### A transverse speed of sound target and a screen of crystals of four elements

Among 14 crystals of four elements, which one reaches a transverse speed of sound of 1.6 km/s, within 0.1 km/s? Candidates are calculated one by one with MACE-MPA-0 in MACE. The table below lists the volume per atom of each candidate, as known from earlier calculations.

| candidate | structure | volume per atom (Å³) |
|---|---|---|
| La2LuYO6 | Pm | 15.074 |
| BaSr2Ti3O9 | P-3m1 | 12.550 |
| MgZn3Cd4O8 | P1 | 14.473 |
| CaLi2SiO4 | P3_121 | 11.146 |
| Ba2CdHgO4 | Pmn2_1 | 18.319 |
| SrCaCd4Sb4 | C2/m | 30.569 |
| Y2HfSiO7 | Cm | 14.916 |
| TiSi2SnO8 | Immm | 9.738 |
| LiNi3Cu3Ge | Amm2 | 11.701 |
| Sc2TiSnO7 | Cm | 14.149 |
| La8Se7SO4 | P1 | 24.402 |
| CaPt3PbO8 | R3m | 14.298 |
| Co3PdSi3Ge | Pm | 12.789 |
| Ga2In3SbAs4 | Imm2 | 28.576 |

Earlier results for crystals of four elements show that those with a larger volume per atom mostly have a lower transverse speed of sound, which helps guide the choice. Starting with CaPt3PbO8, the result is 1.8 km/s. Since the result is above the target, I picked La2LuYO6, with a larger volume per atom of 15.074 Å³, and got 2.1 km/s. Against expectation, La2LuYO6 lands further from the target, which shows that volume per atom isn't the only factor. Since the result is above the target, I picked Ba2CdHgO4, with a larger volume per atom of 18.319 Å³, and got 2.0 km/s. With the last result too high, La8Se7SO4 follows (volume per atom 24.402 Å³, which is larger), and it gives 2.2 km/s. That moved away from the target for La8Se7SO4, so the rule based on volume per atom clearly has limits. Since the result is above the target, I picked Ga2In3SbAs4, with a larger volume per atom of 28.576 Å³, and got 2.1 km/s. To bring the value down, SrCaCd4Sb4 is next, as its volume per atom is larger (30.569 Å³). The result is 1.5 km/s. This crystal matches 1.6 km/s within tolerance, which ends the search.